### Locating a target value of density among crystals of space group Cmmm

Which of 9 crystals of space group Cmmm has a density of 13.889 g/cm³ within 0.300 g/cm³? To answer this, candidates were calculated one after another using SCAN+rVV10 as implemented in VASP. For all candidates, the mean atomic mass is available beforehand, as listed below.

```
candidate,mean atomic mass (u)
IrRuO4,59.55
Ta2O5,63.13
Ta2Se5,108.11
Zr3TaC4,62.83
V4C3,34.26
W4C3,110.20
NbMo,94.43
TaMo,138.45
Mo4C3,59.98
```

The choice of the next candidate draws on earlier results for crystals of space group Cmmm, in which a higher mean atomic mass was mostly accompanied by a higher density.

1. Starting with V4C3, the calculated density is 5.811 g/cm³.
2. As the result falls short of the target, we turned to Ta2Se5, whose mean atomic mass is higher (108.11 u). The calculated value is 6.452 g/cm³.
3. Being below the target, this result points to a higher mean atomic mass. TaMo, with 138.45 u, was therefore calculated next and gives 14.032 g/cm³.

Its value matches the target of 13.889 g/cm³ within the tolerance, so this is the crystal being looked for.